Runs with PBE+U in SIESTA 5.4.2 determine at which shear strain between [100] and [001] the band gap of Ba3HfTi2O9 (P4/mmm) comes to 1.933 eV, within 0.006 eV. Calculations are available only at 0, +2.25, +4.5 and +6.75 %.

At +2.25 %, the first run yields 1.971 eV. The result exceeds the target, but one run cannot show the direction. A second run, at +4.5 %, yields 1.935 eV. This is within tolerance of the target, 1.933 eV, and the search ends after two runs.